In this exercise we ask at which share of Se replaced by S the lattice parameter b of GeSe (Pnma) reaches 3.61 Å, within 0.01 Å. We answer the question with r2SCAN+rVV10 calculations in the unnamed code. You are limited to the settings 0, 25, 50, 75 and 100 %, and no runs can be made at values in between.

The first calculation, at 0 %, yields 3.80 Å.

Since the first run already sat at an end of the range and came out too high, the search can only move the other way. 50 % gives 3.70 Å.

A linear estimate from the last two runs puts the target at roughly 95 %. The nearest setting available is 100 %, which gives 3.61 Å.

This result is within the tolerance, which completes the search.